We look for a crystal with a longitudinal speed of sound of 4.977 km/s, within 0.100 km/s, among 16 crystals that contain niobium. Each candidate is calculated separately with PET-OMat-S, using UPET.

For all candidates, the mean atomic mass is known in advance, as shown below.

| candidate | structure | mean atomic mass (u) |
|---|---|---|
| TiTaNb2Co4 | Amm2 | 81.3 |
| Nb2AsP | Cm | 72.9 |
| Nb4WCN4 | R3m | 62.4 |
| Hf2Nb2CN3 | Pm | 74.6 |
| TiTaNb2C4 | P2/m | 57.8 |
| HfTiNb2Si4 | Pm | 65.6 |
| Nb3GeN | Cmcm | 73.1 |
| Nb3AlNiMo3 | Pmm2 | 81.5 |
| HfTiNbVN4 | P2/m | 53.3 |
| NbW8 | I4/mmm | 173.7 |
| NbMo2CN2 | P-6m2 | 54.1 |
| TaNbC2 | P4/mmm | 74.5 |
| Ta3NbP4 | C2 | 95.0 |
| Hf2Ta2NbCN4 | Cm | 88.0 |
| NbVNi4 | Pmmn | 63.1 |
| Li2NbBiO6 | R3 | 41.2 |

Earlier results for crystals that contain niobium show that those with a higher mean atomic mass mostly have a lower longitudinal speed of sound. This trend guides the choice of the next candidate.

The first calculation, for Nb3GeN, yields a longitudinal speed of sound of 6.202 km/s.

The value is above the target. The next candidate therefore has a higher mean atomic mass: Ta3NbP4, at 95.0 u, gives 5.982 km/s.

To bring the value down toward the target, we move to a higher mean atomic mass with NbW8, whose mean atomic mass is 173.7 u. Its result is 5.029 km/s.

This crystal is therefore the one that was looked for, and the search ends here.